### Tuning the electron affinity of MgZnO2 (R-3m) by thickness of a film with (11-20) faces

Calculations with PBE, run in CP2K 2026.2, were set up to find the thickness of a film with (11-20) faces at which the electron affinity of MgZnO2 (R-3m) reached 3.856 eV, give or take 0.010 eV. The atomic positions and cells came from an earlier relaxation with PBEsol. Only a fixed set of settings was available for the simulations: 4.5, 6, 7.5 and 9 Å.

The initial run was made at 9 Å and gave 3.777 eV. An extreme setting opened the search and produced a value below the target. The next step therefore went the only way left, to 6 Å, where the result was 3.893 eV.

The results at 6 Å and 9 Å fell on either side of the target, so the search moved to 7.5 Å, which gave 3.857 eV. This matched 3.856 eV closely enough, and the search was complete.